Finding the biaxial strain in the (111) plane that gives GaP (zinc blende) the wanted volume per atom

Using MACE-MPA-0 in MACE, we look for the biaxial strain in the (111) plane at which the volume per atom of GaP (zinc blende) equals 20.9 Å³ to within 0.1 Å³. Keep in mind that calculations are available only at -3, -2, -1 and 0 %, so the answer has to be one of these settings.

We start at −2 % and obtain 20.3 Å³. So far the result is too low. Recall that stretching a crystal usually gives it more volume. Following that, we try −1 % next and obtain 20.6 Å³.

Drawing a straight line through the last two results, we expect the target at about 0.0 %. The nearest setting we can use is 0 %, and it gives 20.9 Å³. The result lies within the tolerance, and we are done.